We want to find the thickness of a film with (10-10) faces that brings the mean nearest-neighbour distance of ZnO (wurtzite) to 1.9397 Å, give or take 0.0010 Å, using Tersoff in LAMMPS. Runs can be done at 5.7, 8.5, 11.4 and 14.2 Å, but not at any setting in between or beyond.

Our starting point is 5.7 Å, which gives 1.9241 Å. Starting at one end of the range gave a value below what we want. From here the search can only go one way, so we try 8.5 Å. The result is 1.9396 Å. That meets the target of 1.9397 Å. The search is complete after two runs.